Which of 11 crystals that contain zirconium has a band gap of 2.676 eV, within 0.100 eV? We calculate the band gap with revPBE in GPAW, one candidate at a time. The structures used here come from an earlier relaxation with PBE. We do not need to calculate the mean atomic mass. It is known for all candidates:

| candidate | structure | mean atomic mass (u) |
|---|---|---|
| SrZrHfSnO6 | R3m | 57.20 |
| ZrNiPtSi2 | I-4m2 | 80.23 |
| BaSrZr2O6 | Amm2 | 50.34 |
| ZrTiO4 | P2_12_12 | 33.85 |
| Ba4ZrHf2TiO12 | I4mm | 61.87 |
| Ba2ZrTiO6 | P4/mmm | 50.97 |
| ZrHfTi2Pb4O12 | Imm2 | 69.31 |
| Zr2Rh2BiSb | R3m | 119.83 |
| BaZrAl4Au4 | P4mm | 112.44 |
| Sr2ZrTiO6 | Fm-3m | 41.03 |
| ZrHfPb2O6 | P4mm | 78.01 |

We can lean on earlier results for crystals that contain zirconium. In those, crystals with a higher mean atomic mass mostly had a smaller band gap. The choice follows this trend.

First up is BaSrZr2O6, with a band gap of 3.266 eV.

The result is too high. We move to a higher mean atomic mass and take Ba4ZrHf2TiO12 (61.87 u). It gives 2.684 eV.

The search is over after two runs: this crystal is the one we were looking for.